**Search of crystals of three elements by maximum zone-centre phonon frequency without LO shift**

We look for a crystal with a maximum zone-centre phonon frequency without LO shift of 342.68 cm⁻¹, allowing 20.00 cm⁻¹. There are 10 candidates, all crystals of three elements. The calculations use PBE in the unnamed plane-wave code, one candidate at a time. The table below gives the volume per atom for each candidate. The values come from earlier calculations.

```
candidate         structure  volume per atom (Å³)
TaWS8                  P422                18.791
Ti6NbN7                R-3m                 9.755
AlGa2N3                P3m1                11.392
In2WO6             P4_2/mnm                12.749
SrAuAs             P6_3/mmc                25.387
TiRuO4                 Cmmm                10.788
Hf5C2N3                R-3m                12.116
BaLiF3     cubic perovskite                13.144
In2CN                  R-3m                13.591
MgCdSe2                P3m1                28.331
```

Earlier results for crystals of three elements show that a larger volume per atom mostly goes with a lower maximum zone-centre phonon frequency without LO shift. We use this to choose. First candidate: In2CN. Result: 484.86 cm⁻¹. The value is too high. A larger volume per atom should help, so we try TaWS8 (18.791 Å³). It gives 340.22 cm⁻¹. The result meets 342.68 cm⁻¹. This is the crystal we sought, found after two runs.